### Finding the pressure at which AlAs (zinc blende) reaches a set change in volume per atom

The task is to find the pressure at which AlAs (zinc blende) has a change in volume per atom of -2.2 %, within 0.1 %. The runs use PBEsol in VASP 6.6.1. At settings other than 0.5, 1, 1.5 and 2 GPa, no runs are possible.

At 1.5 GPa, the first run gives -2.0 %. One run cannot tell which way lowers the value, so the next is at 0.5 GPa. It gives -0.7 %.

The value moved away from the target. Going the other way, to 2 GPa, gives -2.6 %. Final answer: none of the settings works. The results for 1.5 GPa and 2 GPa, two neighbouring settings, bracket the target of -2.2 %, but both lie outside the tolerance. The best is 1.5 GPa, with -2.0 %. Linear interpolation reaches the target at roughly 1.67 GPa.